# Which of the arsenic-doped crystals has the required maximum gap near the Fermi level

Among 13 arsenic-doped crystals, which has a maximum gap near the Fermi level of 0.732 eV, within 0.050 eV? We calculate the maximum gap near the Fermi level for one candidate after another with PBE in the unnamed code.

Earlier calculations give the following values of change in volume per atom for the candidates.

| candidate | crystal structure | defect | change in volume (%) |
|---|---|---|---|
| TiSiC2 | R3m | As-doped, cell of 48 atoms | 2.461 |
| La2O3 | P-3m1 | As-doped, cell of 30 atoms | 6.003 |
| Ge3C5 | P-43m | As-doped, cell of 64 atoms | 0.225 |
| HgTe | P3_221 | As-doped, cell of 24 atoms | -3.809 |
| GaAlP2 | R3m | As-doped, cell of 28 atoms | 0.932 |
| AlCuSeS | Cm | As-doped, −2.25% biaxial strain in the (11-20) plane, cell of 36 atoms | -0.218 |
| NbAlO4 | C2/m | As-doped, cell of 48 atoms | 1.860 |
| HfTiNi2Sn2 | Pmn2_1 | As-doped, cell of 24 atoms | -1.644 |
| CdTe | wurtzite | As-doped, cell of 36 atoms | -1.339 |
| ZnCd3SeS3 | Pmm2 | As-doped, cell of 32 atoms | 0.792 |
| NaLaSeO | R3m | As-doped, cell of 52 atoms | 0.213 |
| Cd2SeS | Pm | As-doped, cell of 32 atoms | -0.109 |
| LaGd3O6 | Pm | As-doped, cell of 30 atoms | 6.267 |

Earlier results for arsenic-doped crystals show that those with a larger change in volume per atom mostly have a larger maximum gap near the Fermi level. This guides the choice of the next candidate.

We begin with As-doped AlCuSeS and obtain 0.382 eV. The result is below target, so a larger change in volume per atom is called for. As-doped GaAlP2 has 0.932 % and comes out at 0.710 eV. This crystal is the one sought, and the search ends.